A crystal with the target minimum direct gap among crystals of three elements

Among 8 crystals of three elements, I searched for one with a minimum direct gap of 2.6 eV, to within 0.1 eV, calculating candidates one by one with HSE03 in VASP. The geometries come from an earlier relaxation with rev-vdW-DF2.

I already have the mean atomic mass for all candidates, as follows.

```
candidate         mean atomic mass (u)
ZnPTe3 (R-3)                     95.83
Sn2SeS (P2_1/m)                  87.11
GeSn3O4 (Cm)                     61.59
ZrWO5 (Pmc2_1)                   50.72
TiWO5 (Pmc2_1)                   44.53
Sn2AsBr (Pmn2_1)                 98.06
MnPS3 (C2/m)                     36.42
Sc2Ge2S5 (P-3m1)                 43.94
```

I rely on a trend seen in earlier results for crystals of three elements: those with a higher mean atomic mass mostly have a smaller minimum direct gap.

The first run, on GeSn3O4, gives 2.4 eV. Too low, so I move to a lower mean atomic mass and pick ZrWO5 (50.72 u). The result is 2.0 eV. The rule of thumb fails for ZrWO5: the result moved away from the target. Clearly the mean atomic mass is not all that matters. I keep searching. To bring the value up I go to a lower mean atomic mass: MnPS3 at 36.42 u gives 2.6 eV. This is the crystal I was looking for.